At which biaxial strain in the (0001) plane does the mean nearest-neighbour distance of BiSbTe2Se (R3m) reach 3.0273 Å, within 0.0020 Å? Calculations with PBE+D3(BJ) in Quantum ESPRESSO 7.5 answer this. Calculations are available only at 0, +1.2, +2.4 and +3.6 %.

A first calculation at +3.6 % yields 3.0510 Å. The result so far was too high. Since stretching a crystal usually moves its atoms apart, the next run used +1.2 %. It gave 3.0283 Å. The result lies within the tolerance. No further runs were needed.